The goal is the biaxial strain in the (10-10) plane at which La7Ni3 (P6_3mc) has a volume per atom of 28.26 Å³, to within 0.05 Å³. Each run uses MACE-MPA-0 in MACE 0.3.16. The available settings are -1, 0, +1 and +2 %. No others can be computed.

Start at 0 %. This gives 28.58 Å³. The result is too high, and stretching a crystal usually gives it more volume. So -1 % is the next setting. It yields 28.26 Å³. Close enough to the target of 28.26 Å³. The search ends after two runs.